Screening films with (001) faces that contain nickel by density of states near the Fermi level

Among 14 films with (001) faces that contain nickel, we look for one with a density of states near the Fermi level of 0.89 states/eV per atom, to within 0.02 states/eV per atom. Each candidate is calculated in turn with PBEsol, using the unnamed code. Earlier calculations give the mean nearest-neighbour distance of each candidate, as listed below.

| candidate | crystal structure | film | mean nearest-neighbour distance (Å) |
|---|---|---|---|
| NbNi4P2(001) | P4_2/mnm | 3.5 Å | 2.290 |
| NiPdSiGe(001) | P2_1/m | 12.0 Å | 2.338 |
| YNi(001) | – | 11 Å, Ni at the surface | 2.586 |
| FeNi(001) | Pmma | 12.9 Å | 2.437 |
| Ni3Se4(001) | C2/m | 15.8 Å | 2.332 |
| NiSbS(001) | P2_13 | 11.7 Å | 2.352 |
| Ni4Cu2Pt3(001) | – | 12 Å, Cu at the surface | 2.532 |
| Ni2PdSi3(001) | – | 8 Å, Pd at the surface | 2.282 |
| FeNi2Cu(001) | – | 9 Å, Cu at the surface | 2.447 |
| Fe2Ni(001) | I4/mmm | 11.1 Å | 2.438 |
| Ni4SiGe3(001) | – | 12 Å, Si at the surface | 2.300 |
| Ni4PdSi5(001) | – | 14 Å, Pd at the surface | 2.274 |
| TiNiSi(001) | Pnma | 13.9 Å | 2.373 |
| Y4Ni3Si(001) | – | 11 Å, Si at the surface | 2.591 |

Earlier results for films with (001) faces that contain nickel show that those with a larger mean nearest-neighbour distance mostly have a higher density of states near the Fermi level, and this guides the choice.

The search begins with Ni4SiGe3(001), whose density of states near the Fermi level turns out to be 0.43 states/eV per atom. The result falls short of the target. Next comes FeNi2Cu(001), with a larger mean nearest-neighbour distance of 2.447 Å, and it gives 0.89 states/eV per atom. With this crystal the target of 0.89 states/eV per atom is met, and the search ends after two runs.